Search over biaxial strain in the (100) plane for the density of TiNbV2O8 (Cmmm)

TiNbV2O8 (Cmmm): the biaxial strain in the (100) plane that gives a density of 4.62 g/cm³ within 0.01 g/cm³ is sought. Each run uses MACE-MPA-0 in MACE. We can compute at -1.2, 0, +1.2 and +2.4 %, and at no setting in between.

The first calculation, at +2.4 %, returns 4.46 g/cm³. As stretching a crystal usually lowers its density, a value that is too low calls for a step toward +1.2 %. That run gives 4.54 g/cm³. The last two runs put the target at about 0.0 % on a straight line. The closest setting, 0 %, gives 4.62 g/cm³. The target is met within tolerance after three runs. No further runs.